Here it is shown how the biaxial strain in the (0001) plane can be found at which the maximum atomic spin moment of VSbSe4 (P-6m2) equals 0.915 μB to within 0.005 μB. Each run is a calculation with PBE+D3(BJ) in GPAW. Calculations can be run only at the following settings: -2, -1, 0, +1 and +2 %.

First, the calculation is run at 0 %, giving 0.935 μB. Here the result lies too high. To find out which way to go, a second run is needed, and it is made at +1 %. A value of 0.956 μB is obtained. A linear estimate from the last two runs puts the target at about -1.0 %. Since the nearest setting that can be used is -1 %, the next run is made there. It gives 0.916 μB. The difference from the target, 0.915 μB, is now within the tolerance, so the search can be ended.